A series of PBE calculations with VASP was used to identify the biaxial strain in the (001) plane at which the minimum direct gap of Zr2SiSnO8 (I-4m2) comes to 3.321 eV, within 0.006 eV. Calculations are available only at the following settings: -1, 0, +1 and +2 %.

The search started at 0 % with a result of 3.402 eV. The result is too high. Because one run does not reveal the trend, a further calculation at +2 % was carried out, giving 3.318 eV. The tolerance is thus satisfied, and the search terminates after two runs.